The task: find the biaxial strain in the (001) plane at which the volume per atom of NaZnF3 (Pnma) comes to 11.57 Å³, within 0.04 Å³. The runs use PBEsol in GPAW 26.7.0. Only a limited set of settings is available. It consists of -3, -1.5, 0, +1.5 and +3 %.

First try: 0 %. This gives 11.72 Å³. We know that stretching a crystal usually gives it more volume. The current value is too high. This points to -3 % as the next setting. The result is 11.35 Å³.

By a straight line through the last two points, the target lies at about -1.2 %. The run at -1.5 %, the nearest setting, gives 11.54 Å³. Close enough. The target of 11.57 Å³ is reached, and the search ends after three runs.

All runs so far appear in the next table. They are given in the order in which they were made.

```
strain (%)	volume per atom (Å³)
0	11.72
-3	11.35
-1.5	11.54
```